# Tuning the lattice parameter c of Hf2TaGeO8 (Pmm2) by pressure

The question for Hf2TaGeO8 (Pmm2) is which pressure puts its lattice parameter c at 10.274 Å, allowing 0.008 Å either way. We find out with PBEsol calculations in VASP. Only the settings 0, 1.5, 3 and 6 GPa were available for the calculations.

At 0 GPa, the first calculation gives 10.363 Å. The value so far is too high. Since pressure usually shortens the lattice parameters, the next setting should lie on the side that corrects this, so we try 3 GPa, which gives 10.274 Å. With this result inside the tolerance, we can stop the search.